We sought, among 9 crystals of space group C2, a crystal with a maximum zone-centre phonon frequency without LO shift of 378 cm⁻¹ to within 9 cm⁻¹. Candidates were calculated one after another with GFN1-xTB using tblite 0.8.0. For each candidate, the mean nearest-neighbour distance is already available from earlier calculations and is given in the table below.

| candidate | mean nearest-neighbour distance (Å) |
|---|---|
| AlGa2As2P | 2.423 |
| Si5Ge6Sn | 2.466 |
| HfTi5C2N2 | 2.050 |
| TaSi5Ge6 | 2.448 |
| Al5As2P3 | 2.388 |
| B5As2P3 | 1.993 |
| ZrTi5C2N2 | 2.049 |
| In2AsP | 2.593 |
| Ga2AsP | 2.457 |

Among crystals of space group C2, a larger mean nearest-neighbour distance has mostly been found together with a lower maximum zone-centre phonon frequency without LO shift in earlier results, and the selection of candidates was guided accordingly.

For Si5Ge6Sn, the first candidate, the calculation yields 343 cm⁻¹. Since the result is too low, AlGa2As2P, whose mean nearest-neighbour distance is smaller at 2.423 Å, was calculated next, giving 382 cm⁻¹. As this value matches the target within the tolerance, the search ends with this crystal, after two runs in total.